The question for Mo2SeS3 (single layer) is at which share of S replaced by Te its band gap reaches 1.60 eV, within 0.02 eV. We answer it with LDA calculations in GPAW. All structures used here come from an earlier relaxation with HSE06. For this study, runs are limited to 0, 16.7, 66.7, 83.3 and 100 %, with nothing in between.

Starting point: 83.3 %, which gives 1.22 eV.

That is too low, and one run does not show which way to move, so the second run goes at 66.7 %. It gives 1.28 eV.

The step helped but did not reach the target, so the next run goes further, to 0 %. It comes out at 1.67 eV.

From the last two runs, a linear estimate lands at about 12 %. The closest setting we can use is 16.7 %. Result: 1.56 eV.

Bottom line: no available setting meets the tolerance. The results for neighbours 0 % and 16.7 % sit on either side of 1.60 eV. The nearer one is 16.7 %, at 1.56 eV, and a straight-line fit between the two reaches the target at about 11 %.